A worked search: matching a target maximum zone-centre phonon frequency without LO shift among crystals of space group I-4m2

Here we search 14 crystals of space group I-4m2 for one with a maximum zone-centre phonon frequency without LO shift of 203 cm⁻¹, with a tolerance of 10 cm⁻¹. Each step is a PET-MAD-S 1.6 calculation in UPET for a single candidate. The table below gives the mean atomic mass of each candidate, which we know beforehand.

| candidate | mean atomic mass (u) |
|---|---|
| LiLaGa3 | 71 |
| GaSb2As2P | 82 |
| AlGa4P5 | 46 |
| Zn3Te2Se | 88 |
| GaIn2As2N | 77 |
| ZrTiW2N4 | 70 |
| AlCuPt2 | 120 |
| SiGe9 | 68 |
| Si4Ge5Sn | 59 |
| Cd2PbS3 | 88 |
| MgZnGa | 53 |
| Ga2GeTe4 | 103 |
| Zn5TeSe2S2 | 68 |
| Si3Ge5Pb2 | 86 |

When we look at earlier results for crystals of space group I-4m2, a higher mean atomic mass tends to go with a lower maximum zone-centre phonon frequency without LO shift. That gives us a sensible way to choose.

Starting with Si4Ge5Sn, we get a maximum zone-centre phonon frequency without LO shift of 399 cm⁻¹. To bring the value down toward the target, we try Ga2GeTe4, with a higher mean atomic mass of 103 u. The result is 203 cm⁻¹. We are now close enough to the target of 203 cm⁻¹, and this crystal is the one we wanted.